Films that contain germanium: search for a given ionisation energy

Among 8 films that contain germanium, we looked for an ionisation energy of 6.5 eV to within 0.1 eV, calculating one candidate at a time with PBE in SIESTA 5.4.2. All calculations started from structures that had been relaxed with PBEsol.

Earlier calculations had given the band gap for every candidate, as shown in the following table.

```
candidate,crystal structure,film,band gap (eV)
CdCu2GeSe4(100),I-42m,14.3 Å,0.64
GeSn(11-20),P3m1,"6.5 Å, H-capped",1.07
Mg6SiGe2(001),Immm,20.2 Å,0.38
Ge2Sn3C(11-20),P3m1,4.1 Å,0.42
GeSn2C(11-20),R3m,5.9 Å,0.20
Al2Ga2GeO8(001),C2/m,22.9 Å,1.46
MgTi2GeO6(0001),–,"9 Å, Ge at the surface",2.48
TiGeO4(001),P-42_1m,11.8 Å,1.51
```

The choice followed earlier results for films that contain germanium, in which a larger band gap was mostly accompanied by a higher ionisation energy. We started with GeSn2C(11-20), which gave 4.2 eV. This was too low, so a crystal with a larger band gap came next: Al2Ga2GeO8(001), whose band gap is 1.46 eV. It gave 6.7 eV. The value was above the target. We moved to a smaller band gap and took GeSn(11-20) (1.07 eV), which gave 4.6 eV. Between 1.07 eV and 1.46 eV was where the band gap of the wanted crystal should have been, according to the search rule and the results collected. When the search ended, no candidate left untried had a band gap in that range. The result nearest to it came from Al2Ga2GeO8(001), at 6.7 eV.